### A crystal with a chosen band gap among sheets that contain gallium

Finding which of the 10 sheets that contain gallium has a band gap of 1.80 eV, within 0.05 eV, meant calculating the candidates one after the other, which I did with LDA in SIESTA 5.4.2. Each candidate's mean nearest-neighbour distance was already available from earlier calculations, and the table below lists them.

| candidate | form | mean nearest-neighbour distance (Å) |
|---|---|---|
| GaInTe2 | single layer | 2.663 |
| GaIn2Te4 | single layer | 2.759 |
| Ga2SeS | 2 layers | 2.366 |
| Al5GaTe2Se4 | single layer | 2.493 |
| GaIn5Te2Se4 | single layer | 2.640 |
| GaIn3S4 | 2 layers | 2.441 |
| Ga2In2SeS3 | single layer | 2.388 |
| GaIn3SeS3 | single layer | 2.459 |
| GaInS2 | single layer | 2.424 |
| Ga3Tl3Te2Se4 | single layer | 2.552 |

Earlier results for sheets that contain gallium show that those with a larger mean nearest-neighbour distance mostly have a smaller band gap, and I used this to guide the choice.

The search began with Ga3Tl3Te2Se4, at 0.95 eV.

Since the result was below the target, I moved to Ga2In2SeS3, with a smaller mean nearest-neighbour distance of 2.388 Å, and got 2.10 eV.

From a straight line through the last two results I estimated a mean nearest-neighbour distance of about 2.431 Å, and GaInS2, at 2.424 Å, was the closest one still untried. Its result was 2.23 eV.

The result for GaInS2 moved away from the target, against the rule of thumb, so the mean nearest-neighbour distance is clearly not all that counts. I carried on with the search from there. To bring the value down, the next candidate needed a larger mean nearest-neighbour distance, so I took Al5GaTe2Se4 (2.493 Å), which gave 1.83 eV.

That matches 1.80 eV, so this crystal is the one the search was after.